## Searching among crystals that contain rubidium for a target volume per atom

The task is to find, among 11 crystals that contain rubidium, a crystal whose volume per atom is 20.9 Å³ to within 1.0 Å³. Candidates are computed one by one with PBE in VASP. The candidates and their known mean atomic masses are as follows.

| candidate | structure | mean atomic mass (u) |
|---|---|---|
| RbBr | P1 | 83 |
| RbSi3Ge3 | Pm-3n | 55 |
| RbCu | WC type | 75 |
| RbFe3 | P6_3/mmc | 63 |
| RbNa2 | P4/mmm | 44 |
| Rb4P | P4/mmm | 75 |
| RbHg | Cmme | 143 |
| RbSi8 | Cmmm | 34 |
| Rb3TaTe3 | Pm-3m | 117 |
| RbAl2 | P6_3/mmc | 46 |
| Rb3Ir2 | Cmmm | 128 |

The choice is guided by what earlier results show for crystals that contain rubidium, namely that a higher mean atomic mass mostly comes with a larger volume per atom. We start with Rb3Ir2, whose volume per atom comes out as 45.9 Å³. To bring the value down, we pick RbFe3, whose mean atomic mass of 63 u is lower. This yields 27.0 Å³. Fitting a straight line to the last two results gives a mean atomic mass of about 42 u for the target. The best match left is RbNa2, with 44 u, and it gives 56.1 Å³. This is a step in the wrong direction: RbNa2 departs from the target despite the rule of thumb. So the mean atomic mass does not decide everything, and we carry on. To bring the value down, we pick RbSi8, whose mean atomic mass of 34 u is lower. This yields 21.0 Å³. That matches 20.9 Å³ within the tolerance, so this crystal is the one sought, found after four runs.